## Looking for the share of Si replaced by C that gives SiO2 (P3_121) the wanted refractive index

We want the refractive index of SiO2 (P3_121) at 1.801, within 0.020, and need the share of Si replaced by C that gets us there. Method: PBEsol, program: VASP. The available settings are limited to 0, 33.3, 66.7 and 100 %, and the answer must be sought among these.

The first run, at 100 %, gives 1.867. Since the first run already used an extreme setting and its value was too high, the search can only move one way. 33.3 % is next and gives 1.671. Drawing a straight line through the last two points puts the target near 78 %. So next is 66.7 %: 1.760. No setting hits the target. 66.7 % and 100 % are neighbours and their results bracket 1.801, yet both miss the tolerance. Best of the two is 66.7 % with 1.760. Interpolating linearly, the target would be reached at about 79 %.